# Finding the biaxial strain in the (10-10) plane at which GaBSbP (P3m1) has a desired mean nearest-neighbour distance

The aim was to find the biaxial strain in the (10-10) plane at which GaBSbP (P3m1) attained a mean nearest-neighbour distance of 2.115 Å within 0.002 Å. Calculations were performed with LDA in CP2K. Only the settings -1.6, -0.8, 0, +0.8 and +1.6 % were available for the calculations.

The search began at 0 %, which gave 2.134 Å. Because stretching a crystal usually moves its atoms apart and the last result was too high, the search proceeded to -0.8 %. This run gave 2.124 Å. A straight line through the last two runs reached the target at about -1.52 %. The nearest available setting, -1.6 %, gave 2.115 Å. This value fell within the tolerance, so the search was concluded after three runs.